## Setting the minimum direct gap of Cu3TeS3Cl (R3m) by shear strain between [1-100] and [11-20]

At which shear strain between [1-100] and [11-20] does the minimum direct gap of Cu3TeS3Cl (R3m) reach 0.78 eV, within 0.01 eV? PBEsol calculations in VASP are used to find out. Runs are available only at 0, +1.5, +3 and +4.5 %.

The search starts at +1.5 %, where the value is 0.83 eV. The value exceeds the target. With a single point the direction is unknown, so the next run is at 0 %, giving 0.87 eV. The last two results, joined by a straight line, point to about +3.4 %. We run the nearest available setting, +3 %, and obtain 0.78 eV. The search is complete after three runs, since this value is within the tolerance.